At which biaxial strain in the (100) plane does the density of WMoO6 (P4cc) reach 5.941 g/cm³, within 0.008 g/cm³? This is answered by calculations with PBEsol in VASP. Calculations are available only at the following settings: -1.5, -1, -0.5 and 0 %.

The first run, at 0 %, gives 5.792 g/cm³.
The present result is too low, and stretching a crystal usually lowers its density. This points to -1 % as the next setting. There the value comes out at 5.893 g/cm³.
A straight line through the last two runs reaches the target at about -1.48 %. The nearest available setting is -1.5 %, which gives 5.943 g/cm³.
With this the target of 5.941 g/cm³ is met within the tolerance, and the search is complete.